## Status of the search among crystals that contain copper for a wanted density

I have 10 crystals that contain copper to choose from, and I want one with a density of 5.3 g/cm³ within 0.1 g/cm³. I compute the density for one candidate at a time, with SevenNet-l3i5 in SevenNet 0.13.0.

The following table lists the known mean atomic mass for each candidate.

| candidate | mean atomic mass (u) |
|---|---|
| Mg2ZnCuO4 (R3m) | 30.2 |
| Zn3CuO4 (Cm) | 40.5 |
| Al5Cu3Pt2 (P4/mmm) | 71.6 |
| ZnCu2SiO4 (P-3m1) | 35.6 |
| CoNiCu2 (P4mm) | 61.2 |
| Cu4HN (P-43m) | 44.9 |
| ScInCu2O4 (C2/m) | 43.9 |
| HfGa2Cu2SnO8 (Imm2) | 49.4 |
| Zr3CuPd3Si2 (P-62m) | 79.2 |
| Ce2CuO4 (I4/mmm) | 58.3 |

Earlier results for crystals that contain copper indicate that the density tends to be higher when the mean atomic mass is higher, so I chose candidates with this in mind.

1. I started with Zr3CuPd3Si2. Its density comes out as 7.8 g/cm³.
2. The value is above the target. I therefore chose HfGa2Cu2SnO8, with its lower mean atomic mass of 49.4 u, and got 6.9 g/cm³.
3. Above target, so the next candidate is Mg2ZnCuO4, with a lower mean atomic mass of 30.2 u. It gives 5.1 g/cm³.
4. Drawing a straight line through the two latest results suggests a mean atomic mass of roughly 32.3 u. The closest remaining crystal is ZnCu2SiO4, at 35.6 u, which yields 5.4 g/cm³.

This is the crystal I was looking for, so the search ends after four runs.